**Finding the biaxial strain in the (001) plane at which Hf2Cu (I4/mmm) reaches a target mean nearest-neighbour distance**

At which biaxial strain in the (001) plane does the mean nearest-neighbour distance of Hf2Cu (I4/mmm) reach 2.799 Å, within 0.001 Å? Calculations with PBEsol in VASP 6.6.1 answer this. Runs can only be done at -1.6, -0.8, 0, +0.8 and +1.6 %. Nothing in between is available.

A first run at 0 % gives a value of 2.803 Å. The value so far is too high. Since stretching a crystal usually moves its atoms apart, the next run moves to −1.6 %, which gives 2.795 Å. A straight line through the two latest runs crosses the target at about −0.80 %. The run at −0.8 %, nearest to this, gives 2.799 Å. That is close enough to the target of 2.799 Å, so the search stops here after three runs.

The following table summarizes every run so far, in chronological order.

| strain (%) | mean nearest-neighbour distance (Å) |
|---|---|
| 0 | 2.803 |
| −1.6 | 2.795 |
| −0.8 | 2.799 |